The question is which share of Cl replaced by Br gives Cs2InAgCl6 (Fm-3m) a maximum zone-centre vibration frequency of 240 cm⁻¹, within 3 cm⁻¹. Runs at several settings with PBEsol in the unnamed plane-wave code answer it. For reference, the available settings are 0, 16.7, 50 and 83.3 %, and no others.

At 16.7 %, the first calculation yields 265 cm⁻¹. The value is above the target, and a single run cannot tell the direction, so we try 83.3 % next. The result is 223 cm⁻¹. The last two points define a straight line that meets the target at about 56 %. At 50 %, the closest available setting, the value is 239 cm⁻¹. This lies within the tolerance, so the search ends after three runs.